Among 11 antimony-doped crystals, one is wanted with a substitution energy of 0.9 eV, give or take 0.1 eV. The substitution energy comes from PET-OMAD-S calculations in UPET 0.3.1, run for one candidate at a time.

For each candidate, the change in volume per atom is known from earlier calculations:

```
candidate  crystal structure                                                                  defect  change in volume (%)
Si5Ge4Sn                Imm2                                              Sb-doped, cell of 50 atoms                   1.1
Mg5CdTe6                  C2                                              Sb-doped, cell of 36 atoms                   1.1
HgS                   P6_3mc                                              Sb-doped, cell of 36 atoms                   1.2
W5Si6Ge4                  Cm                                              Sb-doped, cell of 30 atoms                   1.7
Ti2SiGe                 P2/m     Sb-doped, +1.5% biaxial strain in the (001) plane, cell of 24 atoms                   1.7
Pt3Pb             Cu3Au type                                              Sb-doped, cell of 32 atoms                  −0.3
YAl2Ge2                P-3m1                                              Sb-doped, cell of 30 atoms                   2.0
Si3Ge                   Amm2  Sb-doped, +0.75% biaxial strain in the (11-20) plane, cell of 32 atoms                   0.8
IrSn2               fluorite                                              Sb-doped, cell of 24 atoms                   0.2
Si5Ge                   P3m1                                              Sb-doped, cell of 36 atoms                   1.3
Si2Ge5Sn                P3m1                                              Sb-doped, cell of 32 atoms                   0.3
```

In earlier results for antimony-doped crystals, the ones with a larger change in volume per atom mostly had a higher substitution energy as well. This serves as a guide for the search. The search starts with Sb-doped Si2Ge5Sn, which gives 0.3 eV. Too low. Moving to a larger change in volume per atom, the next choice is Sb-doped Si5Ge4Sn (1.1 %), which yields 0.7 eV. To bring the value up, a crystal with a larger change in volume per atom is needed. Sb-doped Si5Ge, with a change in volume per atom of 1.3 %, gives 0.9 eV. This is the crystal that was being looked for, so the search ends here.